The question addressed was at what share of Ga replaced by Ge the lattice parameter a of GaP (zinc blende) would be 5.518 Å, with a tolerance of 0.001 Å. It was answered by a series of PBE+D3(BJ) calculations in GPAW 26.7.0. The calculations were restricted to 0, 6.25, 12.5 and 25 %, and no other settings were available.

The initial setting was 6.25 %, for which 5.501 Å was obtained. This was lower than the target. A single result did not show in which direction to move, so the calculation was repeated at 0 %, which gave 5.488 Å. From a linear estimate based on the last two runs, the target was expected at about 14.4 %. The next run, at 12.5 %, gave 5.503 Å. A linear estimate put the target at approximately 25.0 %. The closest setting that could be used was 25 %, where the result was 5.518 Å. As this was within the tolerance, the search stopped at that point.